Among 8 crystals that contain zinc, we look for an effective hole mass of 0.403 mₑ, within 0.040 mₑ. Calculations with PBE+D3(BJ)+U in VASP 6.6.1 handle one candidate at a time.

For each candidate, the band gap comes from earlier calculations. They are listed below.

```
candidate      structure  band gap (eV)
MgZn2CdS4           P3m1            1.9
ZnSnO2              P4mm            1.6
MgZn3Cd2Se6         P31m            1.2
Mg2Zn3CdSe3S3       P31m            1.5
Li4ZnCd3As4        P-43m            0.4
Mg2Zn3CdSe6         P31m            1.6
MgZn3Cd2Se3S3       P31m            1.1
ZnSiN2            Pna2_1            4.1
```

In earlier results for crystals that contain zinc, those with a larger band gap mostly had a larger effective hole mass. This rule shapes which candidate comes next.

1. Starting with ZnSnO2, we get 1.445 mₑ.
2. The result is too high. The next pick is Li4ZnCd3As4, with a smaller band gap of 0.4 eV. It returns 0.095 mₑ.
3. A linear estimate from the last two results points to a band gap near 0.7 eV. The closest remaining candidate is MgZn3Cd2Se3S3, with 1.1 eV. Its result is 0.400 mₑ.

This crystal matches 0.403 mₑ closely enough. The search is over.